The task is to pick out, from 9 crystals of space group I-4m2, one with a shear modulus of 139.5 GPa within 5.0 GPa. The candidates are calculated singly with PET-MAD-S 1.6+D3(BJ) in UPET 0.3.1.

For each candidate, the volume per atom is known from calculations done before. The values are:

| candidate | volume per atom (Å³) |
|---|---|
| Lu2ScInN4 | 12.43 |
| AlGa2Sb3 | 28.64 |
| ZnCd4Te4Se | 31.89 |
| Al2BAsP2 | 17.84 |
| Si4GeC5 | 10.55 |
| LuYV2O8 | 12.93 |
| Hg7Se2S5 | 26.70 |
| Cd3Hg2SeS4 | 25.95 |
| MgScS2I | 26.38 |

Among crystals of space group I-4m2, a larger volume per atom has mostly gone with a lower shear modulus in earlier results, so that is our guide here.

1. Our first calculation, for MgScS2I, gives 17.4 GPa.
2. Since we fell short, the next candidate is Si4GeC5, whose volume per atom is smaller at 10.55 Å³. It comes out at 173.2 GPa.
3. From the last two points, a straight line suggests a volume per atom of about 13.97 Å³. We picked LuYV2O8, the closest remaining candidate at 12.93 Å³, and got 52.4 GPa.
4. Going by a linear estimate from the last two results, the target lies at a volume per atom of about 11.21 Å³. The best match left is Lu2ScInN4 at 12.43 Å³, giving 139.3 GPa.

With that, we have found the crystal we wanted, and no further candidates need checking.